### Pressure as a route to a target density in TaGaNi3Cu3 (Pmmm)

At which pressure does the density of TaGaNi3Cu3 (Pmmm) reach 11.3 g/cm³, within 0.1 g/cm³? Calculations with AM05 in VASP answer this. The available settings are 0, 4, 8 and 12 GPa, and no others can be run.

The first setting is 0 GPa, and it gives 10.7 g/cm³.

The current result is too low, and pressure raises the density. The search therefore continues with 8 GPa, which gives 11.1 g/cm³.

Drawing a straight line through the last two results puts the target near 12.0 GPa. The next run is at 12 GPa, the nearest setting available, and gives 11.3 g/cm³.

This is within the tolerance, and the search ends after three runs.